## Searching films that contain oxygen for a wanted electron affinity

To find an electron affinity of 2.4 eV within 0.1 eV among 13 films that contain oxygen, we calculated the candidates one at a time with PBE+D3 in GPAW. The crystal structures were relaxed with PBEsol before these calculations.

From earlier calculations, the candidates have the following values of band gap:

| candidate | crystal structure | film | band gap (eV) |
|---|---|---|---|
| Ga2O3(100) | C2/m | 17.9 Å | 2.3 |
| Lu2O3(0001) | P-3m1 | 11.3 Å | 3.8 |
| Bi2SeO2(101) | I4/mmm | 11.1 Å | 1.4 |
| Cd2H2BrClO2(11-20) | P3m1 | 9.2 Å | 2.7 |
| BeO(001) | P4_2/mnm | 4.0 Å | 4.8 |
| SiO2(0001) | P3_221 | 7.3 Å | 3.7 |
| Si2N2O(110) | Cmc2_1 | 9.4 Å | 3.7 |
| Sn3PbO8(100) | Cmmm | 10.2 Å | 0.5 |
| AgIO4(100) | I-42m | 7.8 Å | 0.5 |
| GaInO3(0001) | R-3 | 9.4 Å | 1.9 |
| CeO2(111) | fluorite | 6.2 Å | 1.9 |
| Li2AlGaO4(010) | C2/m | 5.7 Å | 3.1 |
| CdO(110) | zinc blende | 10.8 Å | 0.4 |

Among films that contain oxygen, a larger band gap has mostly gone with a smaller electron affinity in earlier results, and the search uses that as a guide.

Starting with Sn3PbO8(100), we get 6.6 eV. The result is above the target, so the next candidate should have a larger band gap. BeO(001), with 4.8 eV, comes out at 1.9 eV. The last two results, joined by a straight line, point to a band gap near 4.3 eV. Of the remaining crystals, Lu2O3(0001) fits best (3.8 eV). Its result is 2.6 eV. This search comes up empty. The results from three runs and the selection rule put the wanted band gap between 3.8 eV and 4.8 eV, and no remaining candidate has a value in that span. For reference, the closest was Lu2O3(0001) at 2.6 eV.